At what biaxial strain in the (110) plane does the density of GeO2 (Fd-3m) come to 2.729 g/cm³, within 0.006 g/cm³? The runs below, done with rigid-ion Morse in LAMMPS 22 Jul 2025, answer this. Keep in mind that we can run it at -2, -1, 0, +1 and +2 %, and at no other setting.

Starting at 0 %, the result was 2.784 g/cm³. The value so far is too high. Since stretching a crystal usually lowers its density, the next setting belongs on the side that corrects this, so I tried +1 %, which gives 2.757 g/cm³.

Drawing a straight line through the last two results puts the target at roughly +2.0 %. The closest setting I could use was +2 %, and it gave 2.729 g/cm³. This result is close enough to 2.729 g/cm³, so no further runs are needed. The search took three runs in total.